## Searching among crystals of four elements for a particular effective hole mass

Using r2SCAN in GPAW, I searched 16 crystals of four elements for an effective hole mass of 0.640 mₑ, within 0.060 mₑ, one calculation at a time. I started from earlier calculations, which provide the band gap of every candidate, as listed below.

```
candidate	band gap (eV)
Cd4TeSe2S (Pmm2)	0.818
LaScNb2O8 (I-4)	4.005
Sr2HfTiO6 (Amm2)	2.961
Mg3Zn2CdTe6 (Pm)	1.782
HfBN2Cl (I-4m2)	3.322
TiSiGeO6 (P2)	4.752
Mg2SiGeP4 (I-4)	1.735
KNaIn2Te4 (I422)	1.199
BeCd4Te3Se2 (Cm)	1.082
ZnCdSnO3 (Pmm2)	0.664
AlIn2As2P (I-4m2)	1.113
Na2Li2TeSe (R3m)	2.697
Ge2PbTe2Se (P3m1)	0.819
Ba2TaBiO6 (Fm-3m)	2.997
Al6Sb2As3P (Pm)	1.096
InCu2BTe4 (I-4)	1.052
```

In earlier results for crystals of four elements, a larger band gap is mostly paired with a larger effective hole mass. I used that pattern to decide which candidate to try. The search opens with Cd4TeSe2S, whose effective hole mass turns out to be 0.255 mₑ. Since the value is too low, I chose Mg2SiGeP4, with a band gap of 1.735 eV, which is larger. The result is 0.358 mₑ. Drawing a straight line through the last two results, I expect the target near a band gap of 4.246 eV. The closest candidate left is LaScNb2O8, at 4.005 eV, which gives 1.745 mₑ. A straight line through the last two results puts the target at a band gap of about 2.197 eV. Of the remaining candidates, Mg3Zn2CdTe6 comes nearest (1.782 eV), and it gives 0.337 mₑ. Fitting a straight line to the last two results suggests a band gap of about 2.260 eV. The nearest remaining candidate, Na2Li2TeSe with 2.697 eV, gives 0.675 mₑ. With this, the search is over: this crystal is the one I was after.